The task: among 10 crystals that contain tin, find a crystal with a mean nearest-neighbour distance of 2.767 Å, within 0.030 Å. VASP with SCAN calculates one candidate after another.

The following table shows the mean atomic mass, known in advance for every candidate.

```
candidate,mean atomic mass (u)
Ni2AgSn (Heusler),85.99
MgCu2SnTe4 (I-4),97.56
Ba2ZrSnO6 (Fm-3m),58.06
AuPdSn8 (C222),125.31
NiCuPdSn (F-43m),86.84
ZrTiSn2O6 (P4mm),47.25
Sc2Au2GeSn (P-4m2),112.53
GeSn7 (P-43m),112.95
SiSn3O8 (Immm),42.68
BaSnO3 (cubic perovskite),60.81
```

To choose among the candidates, the search uses what earlier results show for crystals that contain tin, namely that a higher mean atomic mass mostly comes with a larger mean nearest-neighbour distance.

The search starts with Ba2ZrSnO6, whose mean nearest-neighbour distance comes out as 2.247 Å.

The value falls short, so the search moves to a higher mean atomic mass. Sc2Au2GeSn, at 112.53 u, returns 2.720 Å.

The last two points, on a straight line, place the target near a mean atomic mass of 117.94 u. We choose GeSn7, whose mean atomic mass of 112.95 u comes closest, and obtain 2.749 Å.

With this result, the search has found the crystal it needs.